For PtS2 (CdI2 type), runs with LDA in Quantum ESPRESSO search for the number of layers that brings the electron affinity to 5.03 eV, within 0.02 eV. Before the calculations, each structure was relaxed with PBE+D3(BJ). Sampling is restricted to 1, 2, 3 and 5 layers, with nothing in between.

Starting at 5 layers yields 5.22 eV. Too high: that was the outcome of the first run, made at the end of the available range. With the search now confined to one side, 2 layers is tried next and gives 5.02 eV. The target of 5.03 eV is met within the tolerance, and the search is complete after two runs.